A crystal with a chosen elastic constant C11 among crystals of space group P3m1

We search 16 crystals of space group P3m1 for an elastic constant C11 of 290.24 GPa, within 10.00 GPa, calculating one candidate at a time with SevenNet-l3i5 in SevenNet. The candidates and their mean nearest-neighbour distances, as found in earlier calculations, are these:

<table>
<tr><th>candidate</th><th>mean nearest-neighbour distance (Å)</th></tr>
<tr><td>Ti3Al2Mo3C4</td><td>2.217</td></tr>
<tr><td>HfSiSnC</td><td>2.108</td></tr>
<tr><td>TaNbVN3</td><td>2.144</td></tr>
<tr><td>Al3CuIr</td><td>2.495</td></tr>
<tr><td>Si5SnC6</td><td>1.911</td></tr>
<tr><td>Al6CoRu3</td><td>2.495</td></tr>
<tr><td>CrW3MoN5</td><td>2.142</td></tr>
<tr><td>Cu2AgAuSn4</td><td>2.682</td></tr>
<tr><td>Cd4SeS3</td><td>2.588</td></tr>
<tr><td>ZrHfCO</td><td>2.300</td></tr>
<tr><td>HfMoC</td><td>2.161</td></tr>
<tr><td>Ni3Cu3Se5S</td><td>2.331</td></tr>
<tr><td>Zr2HfPb3O9</td><td>2.131</td></tr>
<tr><td>Mg4TeSeS2</td><td>2.529</td></tr>
<tr><td>Ti3V3Si2C4</td><td>2.155</td></tr>
<tr><td>Ni2Pt2SiGe</td><td>2.379</td></tr>
</table>

Among crystals of space group P3m1, a larger mean nearest-neighbour distance has mostly gone with a lower elastic constant C11 in earlier results, and the search uses this.

The calculation for Mg4TeSeS2, the first candidate, gives 71.84 GPa.

Since the value falls short of the target, HfMoC follows, with a smaller mean nearest-neighbour distance of 2.161 Å. It yields 314.81 GPa.

The last two results, joined by a straight line, reach the target at a mean nearest-neighbour distance of about 2.198 Å. Next comes Ti3Al2Mo3C4, the closest left at 2.217 Å, which gives 296.97 GPa.

With a value this close to the target of 290.24 GPa, this crystal is the answer, found after three runs.